For GeSb2Se4 (I-4m2), the pressure that brings the mean nearest-neighbour distance to 2.70 Å within 0.01 Å was sought through calculations with PBEsol in Quantum ESPRESSO 7.5. Only the values 0, 2, 4, 6 and 8 GPa can be sampled in the calculations.

At 0 GPa, the first calculation yielded 2.79 Å. Because pressure usually brings the atoms closer together, a value that is too high indicates on which side the next setting should lie. Accordingly, 4 GPa was tried, with a result of 2.73 Å. A linear estimate from the last two runs places the target near 6.0 GPa. The run was made at 6 GPa, the closest setting available, and gave 2.70 Å. As this falls within the tolerance, no further settings were examined.